**Controlling the volume per atom of Zr5CuPb3 (P6_3/mcm) through the biaxial strain in the (0001) plane**

The aim was to find the biaxial strain in the (0001) plane at which the volume per atom of Zr5CuPb3 (P6_3/mcm) reached 21.795 Å³ within 0.030 Å³. This was determined from PBE calculations in the unnamed plane-wave code. The grid of settings comprised -1, -0.5, 0, +0.5 and +1 % only.

The first run, at 0 %, gave 22.110 Å³. The run so far had given a value that was too high. The next setting, -1 %, was taken on the side indicated because stretching a crystal usually gives it more volume. It yielded 21.790 Å³. With this result inside the tolerance, the search ended.